# Biaxial strain in the (110) plane required for a given mean nearest-neighbour distance of ZnO (zinc blende)

The target is a mean nearest-neighbour distance of 1.923 Å ± 0.001 Å for ZnO (zinc blende). The biaxial strain in the (110) plane is varied, and each setting is evaluated with LDA in SIESTA. Runs can be carried out at -4.5, -3, -1.5 and 0 % and at no other settings.

At 0 %, the first calculation yielded 1.943 Å. As the result is too high and stretching a crystal usually moves its atoms apart, the search was moved accordingly. With −1.5 %, 1.936 Å was obtained.

A linear estimate from the last two results places the target near −4.3 %. The closest available setting is −4.5 %, which gave 1.923 Å. The target of 1.923 Å is thereby met within the tolerance, and the search was stopped.